The target was an ionisation energy of 6.476 eV, within 0.040 eV, among 9 sheets that contain gallium. Each candidate was calculated separately with HSE06 in VASP. The geometries used here came from an earlier relaxation with PBE+D3(BJ). Values of the band gap, taken from earlier calculations, were available for all candidates and are listed below.

```json
[
  {"candidate": "GaTe", "form": "single layer", "band gap (eV)": 2.21},
  {"candidate": "GaInTe2", "form": "single layer", "band gap (eV)": 2.19},
  {"candidate": "GaGeTe", "form": "2 layers", "band gap (eV)": 1.15},
  {"candidate": "GaInSeS", "form": "single layer", "band gap (eV)": 2.28},
  {"candidate": "Ga2SeS", "form": "2 layers", "band gap (eV)": 2.63},
  {"candidate": "Ga5InTe6", "form": "single layer", "band gap (eV)": 2.03},
  {"candidate": "GaS", "form": "2 layers", "band gap (eV)": 2.85},
  {"candidate": "GaSe", "form": "turned 180°, Se over Se", "band gap (eV)": 2.57},
  {"candidate": "GaCuBr4", "form": "2 layers", "band gap (eV)": 1.63}
]
```

For sheets that contain gallium, earlier results showed that the ionisation energy was mostly higher where the band gap was larger. The search made use of this. The search started with GaGeTe, for which the result was 4.956 eV. A result that low called for a larger band gap. The next candidate, Ga2SeS, with a band gap of 2.63 eV, gave 6.096 eV. The result fell short of the target, and GaS, whose band gap was 2.85 eV, was chosen for its larger band gap. It gave 6.499 eV. This crystal met the tolerance, and the search stopped after three runs.